# Hunting through films that contain phosphorus for a target ionisation energy

I had 9 films that contain phosphorus and wanted one with an ionisation energy of 4.37 eV, give or take 0.04 eV. Using optB86b-vdW in VASP 6.6.1, I calculated the ionisation energy for one candidate after another. Before these calculations, I had relaxed the crystal structures with r2SCAN.

Here is the band gap of each candidate, as found in earlier calculations.

| candidate | crystal structure | film | band gap (eV) |
|---|---|---|---|
| In3SbAsP(010) | Cm | 4.4 Å | 1.427 |
| InBP2(11-20) | R3m | 5.4 Å | 0.161 |
| Na3PN2O6(010) | Imm2 | 15.7 Å | 2.364 |
| InB3Sb2P2(11-20) | R3m | 9.3 Å | 0.383 |
| AlInP2(100) | P-4m2 | 18.0 Å | 1.093 |
| BaZn2P2(100) | I4/mmm | 7.9 Å | 0.370 |
| AlGaPN(11-20) | P3m1 | 5.2 Å | 1.110 |
| Al2BAsP2(100) | I-4m2 | 7.3 Å | 0.170 |
| HgP4(010) | P2_1/c | 15.6 Å | 0.509 |

For films that contain phosphorus, earlier results show a clear tendency: a larger band gap mostly comes with a higher ionisation energy. I let this guide the choice.

1. First up is Na3PN2O6(010), with an ionisation energy of 5.45 eV.
2. That is too high, so next comes a crystal with a smaller band gap: AlInP2(100), with 1.093 eV. It gives 5.43 eV.
3. The result is above the target, so I picked InBP2(11-20), whose band gap is smaller at 0.161 eV. It gives 4.38 eV.

With this, the search is over: this crystal is the one I was after.